Using VASP 6.6.1 and LDA, we sought the biaxial strain in the (11-20) plane at which the volume per atom of GaCuO2 (P6_3/mmc) comes to 10.74 Å³, with a tolerance of 0.01 Å³. The possible settings are -1, -0.5, 0, +0.5 and +1 %, and no others.

The run at 0 % comes first and gives 10.61 Å³. So far the result is too low, and stretching a crystal usually gives it more volume. The search therefore moves to +1 %, with 10.74 Å³. The result is within tolerance, which ends the search after two runs.